### Finding the pressure that gives ZrSiO4 (I4_1/amd) a target density

The goal is the pressure that brings the density of ZrSiO4 (I4_1/amd) to 4.74 g/cm³, within 0.02 g/cm³. We calculate with PBE in Quantum ESPRESSO. A run is possible at 0, 5, 10 and 20 GPa, and at no setting in between or beyond.

Starting at 20 GPa, the calculation gives 4.91 g/cm³.

Because the value is too high and pressure raises the density, the search chooses 10 GPa next. That run returns 4.74 g/cm³. With this result inside the tolerance, the search is complete.